At which strain along [010] under uniaxial stress does the band gap of NaCO2 (P2_1/c) come to 5.269 eV, to within 0.006 eV? This is answered here by HSE06@PBE calculations using GPAW. The calculations were performed on structures previously relaxed at the PBEsol level. Calculations are available only at the settings -1, -0.5, 0, +0.5 and +1 %.

Starting at 0 %, the calculation yields 5.227 eV.

This is too low. Since one run does not show which direction to take, a second run is made at +1 %, giving 5.178 eV.

A straight line through the last two runs reaches the target at about -0.86 %. The nearest available setting, -1 %, gives 5.280 eV.

The results at -1 % and 0 % bracket the target. The next run, at -0.5 %, yields 5.251 eV.

The results for -1 % and -0.5 %, two adjacent settings, bracket the target of 5.269 eV, yet neither lies within the tolerance, so no setting can be given. Of the two, -1 % comes closest, with 5.280 eV. The target is reached at about -0.81 % when a straight line is drawn between the two results.